The task is to find, among 13 crystals that contain palladium, a crystal whose Debye temperature is 356.4 K to within 4.0 K. Candidates are computed one by one with EAM in LAMMPS 22 Jul 2025. We already have the mean nearest-neighbour distance for each candidate from previous calculations:

```json
[
  {"candidate": "CoNi2PdPt (Pc)", "mean nearest-neighbour distance (Å)": 2.55},
  {"candidate": "NiPd (Pmmn)", "mean nearest-neighbour distance (Å)": 2.57},
  {"candidate": "Fe3Pd2Pt (P4/mmm)", "mean nearest-neighbour distance (Å)": 2.63},
  {"candidate": "Co2Ni4Pd (R-3m)", "mean nearest-neighbour distance (Å)": 2.50},
  {"candidate": "CoNi2Pd (Pmm2)", "mean nearest-neighbour distance (Å)": 2.54},
  {"candidate": "NiPd (NiAs type)", "mean nearest-neighbour distance (Å)": 2.64},
  {"candidate": "CoPd2Pt (P2/m)", "mean nearest-neighbour distance (Å)": 2.68},
  {"candidate": "Fe2CoNi4Pd (C2/m)", "mean nearest-neighbour distance (Å)": 2.55},
  {"candidate": "Fe12PdPt3 (I4/mmm)", "mean nearest-neighbour distance (Å)": 2.57},
  {"candidate": "CoNiPdPt (Pmmm)", "mean nearest-neighbour distance (Å)": 2.61},
  {"candidate": "CoNi6Pd (P4/mmm)", "mean nearest-neighbour distance (Å)": 2.50},
  {"candidate": "Co2NiPd (R-3m)", "mean nearest-neighbour distance (Å)": 2.52},
  {"candidate": "FePd4 (R-3m)", "mean nearest-neighbour distance (Å)": 2.67}
]
```

In earlier results for crystals that contain palladium, candidates with a larger mean nearest-neighbour distance have mostly had a lower Debye temperature, which points the search in a useful direction. Our first choice is CoNi6Pd. Its Debye temperature is 404.6 K. That is too high, so next we take a crystal with a larger mean nearest-neighbour distance: NiPd (Pmmn), whose mean nearest-neighbour distance is 2.57 Å. It gives 291.3 K. The linear estimate from the last two results places the target near a mean nearest-neighbour distance of 2.53 Å. The closest remaining candidate is Co2NiPd, at 2.52 Å, which yields 354.4 K. The search is therefore over: this crystal meets the requirement.